For CaS (rock salt), I searched for the share of S replaced by Se that sets its Debye temperature to 364 K, within 6 K, using PBEsol in Quantum ESPRESSO 7.5. Only the following settings could be computed: 0, 25, 50, 75 and 100 %.

At 100 %, the result is 336 K. Because I had started at an extreme setting and fallen short, there was only one direction left to go. I moved to 75 % and obtained 360 K. This falls within the tolerance, and I stopped there.